# The biaxial strain in the (0001) plane at which ScInN2 (P3m1) reaches a chosen mean nearest-neighbour distance

Using MACE-MPA-0 in MACE, we calculate the mean nearest-neighbour distance of ScInN2 (P3m1) at several values of the biaxial strain in the (0001) plane until it reaches 2.1449 Å, within 0.0009 Å. Calculations are available only at 0, +1.2, +2.4 and +3.6 %, so the answer has to be chosen from among these settings.

At 0 %, the first run gives a value of 2.1302 Å. As the value we have is too low, we use the fact that stretching a crystal usually moves its atoms apart to decide where to go next. This points to +1.2 %, for which the calculation gives 2.1388 Å.

A straight line through the last two runs reaches the target at about +2.1 %. The nearest available setting is +2.4 %, which gives 2.1455 Å. This meets the target of 2.1449 Å within the tolerance, which ends the search.

For reference, all of these runs are collected in the following table in the order they were made.

| strain (%) | mean nearest-neighbour distance (Å) |
|---|---|
| 0 | 2.1302 |
| 1.2 | 2.1388 |
| 2.4 | 2.1455 |